Biaxial strain in the (100) plane as a control parameter for the density of HfTi2NbO8 (Cm)

For HfTi2NbO8 (Cm), the biaxial strain in the (100) plane is sought at which the density comes to 5.05 g/cm³, with a tolerance of 0.01 g/cm³. Each run is a SevenNet-l3i5 calculation in SevenNet. Calculations are available only at -1.6, -0.8, 0, +0.8 and +1.6 %.

At 0 %, the starting point, the value is 5.12 g/cm³. So far the value is too high. It is known that stretching a crystal usually lowers its density. The next run accordingly used +1.6 % and obtained 5.05 g/cm³. This meets the target 5.05 g/cm³ within the tolerance, and no further run is needed.